Search over strain along [111] under uniaxial stress for ZnS (zinc blende), target uniaxial stress -0.56 GPa within 0.05 GPa, using Stillinger-Weber in LAMMPS. Only -1, -0.5, +0.5 and +1 % are available as settings.

Run 1, at -0.5 %, gives -0.27 GPa. Value too high. Because more stretching needs more tensile stress, the search moves to -1 %. Result: -0.55 GPa. The target of -0.56 GPa is met within tolerance, so the search stops here.